Which of 12 crystals that contain scandium has a formation energy of −2.83 eV/atom, within 0.10 eV/atom? We calculate the formation energy one candidate at a time with SevenNet-l3i5 in SevenNet. Earlier calculations give the mean nearest-neighbour distance of each candidate:

```json
[
  {"candidate": "Sc5InN6", "structure": "Cmmm", "mean nearest-neighbour distance (Å)": 2.251},
  {"candidate": "ScAl2GaO6", "structure": "R32", "mean nearest-neighbour distance (Å)": 1.932},
  {"candidate": "Sc4AlGa3O12", "structure": "R3", "mean nearest-neighbour distance (Å)": 1.993},
  {"candidate": "Y2Sc3InN6", "structure": "P3m1", "mean nearest-neighbour distance (Å)": 2.327},
  {"candidate": "GdScO3", "structure": "Pnma", "mean nearest-neighbour distance (Å)": 2.142},
  {"candidate": "Sc2TiSiO7", "structure": "Cm", "mean nearest-neighbour distance (Å)": 1.791},
  {"candidate": "Y4MgScRh2", "structure": "R-3m", "mean nearest-neighbour distance (Å)": 3.048},
  {"candidate": "LaScAl2O6", "structure": "R32", "mean nearest-neighbour distance (Å)": 1.976},
  {"candidate": "ScFeCo", "structure": "Imma", "mean nearest-neighbour distance (Å)": 2.539},
  {"candidate": "Sc2CO", "structure": "P-6m2", "mean nearest-neighbour distance (Å)": 2.188},
  {"candidate": "LuMgScGe2", "structure": "Cmmm", "mean nearest-neighbour distance (Å)": 2.711},
  {"candidate": "Sc2SnPbO6", "structure": "R-3", "mean nearest-neighbour distance (Å)": 2.115}
]
```

Among crystals that contain scandium, a larger mean nearest-neighbour distance has mostly gone with a higher formation energy in earlier results, and this guides the search. First, LaScAl2O6 is calculated: −3.19 eV/atom. The result falls short of the target. Next is Sc2SnPbO6, with a larger mean nearest-neighbour distance of 2.115 Å, which yields −2.37 eV/atom. Linear estimation suggests a mean nearest-neighbour distance of about 2.037 Å. Among those left, Sc4AlGa3O12 (1.993 Å) is closest, with a result of −2.77 eV/atom. This is the crystal sought, found after three runs.